The task is to find the biaxial strain in the (0001) plane that brings the mean nearest-neighbour distance of AlGa2InSe4 (P3m1) to 2.5204 Å, within 0.0020 Å. Each run is a PBE+D3(BJ) calculation in VASP. Runs are available only at -2, -1, 0, +1 and +2 %.

The starting point is 0 %. There the value is 2.5133 Å.

So far the value is too low. We know that stretching a crystal usually moves its atoms apart. The search therefore moves to +2 %. The result is 2.5293 Å.

Draw a straight line through the last two results. It meets the target near +0.9 %. We run the nearest setting, +1 %, and get 2.5216 Å.

The target was 2.5204 Å. This result lies within the tolerance, so we stop after three runs.